We look among 10 crystals of space group I-4m2 that contain oxygen for one whose minimum direct gap is 0.8 eV, to within 0.1 eV. Each candidate is calculated separately with PBE in VASP. The table lists the formation energy of every candidate, taken from earlier calculations.

| candidate | formation energy (eV/atom) |
|---|---|
| Sc2AsPO8 | -2.5623 |
| Li2TiPbO4 | -2.0030 |
| ZrTiSi2O8 | -2.9493 |
| HfSi2SnO8 | -2.6351 |
| VGaO4 | -1.9958 |
| VAlO4 | -2.5200 |
| HfSi2GeO8 | -2.4759 |
| YNbSi2O8 | -2.9039 |
| NbInO4 | -2.1194 |
| HfSi2PbO8 | -2.4405 |

Earlier results on crystals of space group I-4m2 that contain oxygen link the two properties. Where the formation energy is higher, the minimum direct gap is mostly smaller, and this guides which candidate to try.

NbInO4 first. Its minimum direct gap is 2.2 eV.

Too high, so we go to a higher formation energy: VGaO4 (-1.9958 eV/atom), which gives 0.8 eV.

That settles it. This crystal is the one looked for.